Setting the minimum direct gap of Mg3Hf2O7 (Cmc2_1) through the biaxial strain in the (001) plane

Here is the question. At which biaxial strain in the (001) plane does the minimum direct gap of Mg3Hf2O7 (Cmc2_1) reach 3.577 eV, within 0.040 eV? We answer it with PBEsol calculations in ABINIT 10.8.3. The catch is that runs exist for 0, +1.5, +3 and +4.5 % and for nothing in between.

At +3 %, the first run gives 3.811 eV. The value is above the target. We do not yet know the direction, so the next run is at +4.5 %. That gives 3.592 eV. This meets the target 3.577 eV within the tolerance. No more runs are needed.